This search looked for a crystal among 11 crystals of space group Pmm2 whose density was 6.29 g/cm³ to within 0.20 g/cm³. Each candidate was calculated separately with PET-MAD-S 1.6+D3(BJ) in UPET 0.3.1.

The table below gives the known mean atomic mass of each candidate.

| candidate | mean atomic mass (u) |
|---|---|
| Al2B2SbAsN2 | 37.5 |
| GaInAsP | 72.6 |
| ZnSnO2 | 54.0 |
| Ti2PdPtSiGe | 83.0 |
| AlB7N8 | 13.4 |
| AlB7P8 | 21.9 |
| Cs2Ca2Br3Cl3 | 69.2 |
| YAl2GaN4 | 33.6 |
| AlB7As8 | 43.9 |
| Cd2Hg2SeS3 | 100.1 |
| GaInSbP | 84.3 |

Among crystals of space group Pmm2, a higher mean atomic mass had mostly gone with a higher density in earlier results, and the choice was guided by this. The search began with ZnSnO2, whose density came out as 5.51 g/cm³. Being too low, the value called for a crystal with a higher mean atomic mass. Cs2Ca2Br3Cl3, at 69.2 u, was chosen and gave 3.41 g/cm³. Cs2Ca2Br3Cl3 went against the expected trend, moving the result away from the target. Since mean atomic mass did not account for this alone, the search continued. Since the last result fell short of the target, Cd2Hg2SeS3 was tried next, as its mean atomic mass of 100.1 u was higher. It gave 6.35 g/cm³. This crystal was accepted as the one sought, which ended the search.